# Searching crystals of space group I4/mcm for a target maximum zone-centre phonon frequency without LO shift

The aim is to find, among 11 crystals of space group I4/mcm, one with a maximum zone-centre phonon frequency without LO shift of 198.9 cm⁻¹ (tolerance 20.0 cm⁻¹). Candidates are calculated one by one using MACE-MPA-0 in MACE.

For each candidate, the volume per atom is already known from earlier calculations and is given here.

| candidate | volume per atom (Å³) |
|---|---|
| AgAs2 | 19.77 |
| CaZrO3 | 13.69 |
| Ba4NaBi3O | 36.95 |
| CsInS2 | 32.08 |
| CaPbO3 | 14.49 |
| Ca3TiO5 | 13.65 |
| RbInS2 | 28.91 |
| KInS2 | 26.80 |
| Ta2Si | 16.20 |
| CdPbSe2 | 26.21 |
| LuBiO3 | 15.67 |

The choice was guided by earlier results for crystals of space group I4/mcm: where the volume per atom is larger, the maximum zone-centre phonon frequency without LO shift is mostly lower.

First candidate: CdPbSe2, 160.7 cm⁻¹. The value is below the target, so AgAs2 is chosen for its smaller volume per atom of 19.77 Å³. Its result is 201.7 cm⁻¹. This crystal is therefore the one sought, and the search ends here.